We search 12 crystals of space group R3m that contain arsenic for one with a volume per atom of 28.64 Å³ (to within 0.50 Å³), calculating candidates one by one with PET-OMAD-S in UPET 0.3.1.

Each candidate's mean atomic mass is already available, as shown below.

```
candidate,mean atomic mass (u)
GaInAsP,73
LaLuBiAs,149
ZnSiBiAs,94
Ga5As2PN2,56
Al3Ga2SbAs4,64
In7As2P5,79
In7Sb5As2,112
B5SbAsP3,34
ZnInAsTe,96
B2SbAs,55
Al5As2PN2,34
In5As2PN2,78
```

We are guided by a trend from earlier results for crystals of space group R3m that contain arsenic: a higher mean atomic mass mostly comes with a larger volume per atom. In5As2PN2 comes first, and its volume per atom is 22.14 Å³. The value is too low, and In7Sb5As2, having a higher mean atomic mass of 112 u, is therefore examined. It gives 32.74 Å³. A straight line through the last two results puts the target at a mean atomic mass of about 99 u. The closest remaining candidate is ZnInAsTe (96 u), which gives 28.20 Å³. This crystal fits the search, and no further candidates need to be checked.